In this section, 10 crystals that contain cadmium were searched for one with a net spin moment per atom of 1.18 μB to within 0.03 μB. The runs were made one after another with LDA in VASP.

Values of the density of states near the Fermi level, known for each candidate from earlier work, are given in the table below.

| candidate | DOS within 0.2 eV of the Fermi level (states/eV per atom) |
|---|---|
| CdCoO2 (P4/nmm) | 0.986 |
| TmCd (CsCl type) | 5.297 |
| BaVCdO4 (I4mm) | 0.435 |
| Mn3Cd2Fe3 (P-6m2) | 1.138 |
| LiCdCo4Au2 (Pmmm) | 1.222 |
| ErCd (CsCl type) | 5.352 |
| CdCo (P6/mmm) | 0.969 |
| MnCdSb2S2 (Pm) | 0.485 |
| MnCdTeSe (R-3m) | 0.511 |
| LaDyZnCd (F-43m) | 3.828 |

For crystals that contain cadmium, earlier work had found that the net spin moment per atom tended to be larger when the density of states near the Fermi level was higher. This served as a guide in choosing candidates.

The first candidate was MnCdSb2S2, whose net spin moment per atom came out at 0.33 μB. The result fell short of the target, and a candidate with a higher density of states near the Fermi level was chosen, ErCd at 5.352 states/eV per atom. This gave 1.16 μB. This result met the target of 1.18 μB within the tolerance, so the crystal sought had been identified after two runs.